The aim is to identify, among 9 crystals of four elements, a crystal whose maximum zone-centre phonon frequency without LO shift is 978 cm⁻¹ within 20 cm⁻¹. Candidates are calculated sequentially with r2SCAN, using VASP. The bulk modulus of each candidate is known from earlier calculations and is listed below.

\begin{tabular}{lrr}
\hline
candidate & structure & bulk modulus (GPa) \\
\hline
B3SbAsP & Cm & 135 \\
AlGaIn2Sb4 & P-4m2 & 48 \\
Hg4TeSe2S & P3m1 & 48 \\
In3CuP2Te2 & P-4m2 & 58 \\
AlB2PN2 & P3m1 & 218 \\
Ba2TiPbO6 & P4mm & 126 \\
Ba2YNbO6 & Fm-3m & 148 \\
MgCd3Se2S2 & R3m & 55 \\
In3SbAsP & Imm2 & 54 \\
\hline
\end{tabular}

Earlier results show that for crystals of four elements the maximum zone-centre phonon frequency without LO shift is mostly higher when the bulk modulus is higher. The choice of candidates follows this trend.

The first candidate is MgCd3Se2S2, with a calculated maximum zone-centre phonon frequency without LO shift of 321 cm⁻¹. With the value too low, the next choice is Ba2YNbO6, whose bulk modulus of 148 GPa is higher. The calculation gives 808 cm⁻¹. As the result lies below the target, AlB2PN2 is chosen next for its higher bulk modulus of 218 GPa. It yields 983 cm⁻¹. This lies within the tolerance, which identifies this crystal as the one sought.